This page records a search for the biaxial strain in the (0001) plane that brings the density of states near the Fermi level of Zr2Rh3Mo (R-3m) to 0.955 states/eV per atom (tolerance 0.010 states/eV per atom), using PBE as implemented in VASP. The setting may take the values -3, -1.5, 0, +1.5 and +3 % and no others.

At 0 %, the initial calculation yields 0.904 states/eV per atom. The value is too low. To establish which way to move, a further run is made at -1.5 %, with the result 0.858 states/eV per atom.

According to a straight line through the last two values, the target should be met at roughly +1.7 %. The run at +1.5 %, the nearest setting available, gives 0.958 states/eV per atom. This value meets the target within the tolerance, and the search is therefore complete.